### Dependence of the density of ZnSn4Se5 (I4/mmm) on pressure

The question addressed is at which pressure the density of ZnSn4Se5 (I4/mmm) comes to 6.62 g/cm³, within 0.03 g/cm³. It is answered with PBEsol calculations in SIESTA 5.4.2. The available settings are limited to 0, 1.5, 3 and 6 GPa.

A value of 6.08 g/cm³ results from the initial run at 0 GPa. Because pressure raises the density, and the value so far is too low, the search was moved to 3 GPa. A value of 6.39 g/cm³ was found. From a straight line through the two most recent results, the target is expected near 5.2 GPa. At 6 GPa, the closest available setting, 6.64 g/cm³ is obtained. The tolerance is met, and the search is concluded after three runs.